The task is to find out at which strain along [001] under uniaxial stress the band gap of LiGaO2 (P4/mmm) equals 1.86 eV, within 0.03 eV, using calculations with PW91 in FLEUR MaX-R8.1. A different method, LDA, was used earlier to relax the crystal structures. The available settings are -1.6, -0.8, 0, +0.8 and +1.6 %, and runs can only be done at these values.

At -0.8 %, the first calculation gives 1.71 eV. This value is below the target. With only one run, we cannot yet tell which direction helps, so we try -1.6 % next and get 1.87 eV. We have hit the target of 1.86 eV closely enough, so no more runs are needed. In total the search took two runs. An interpolation between the runs puts the exact value of 1.86 eV at about -1.550 %.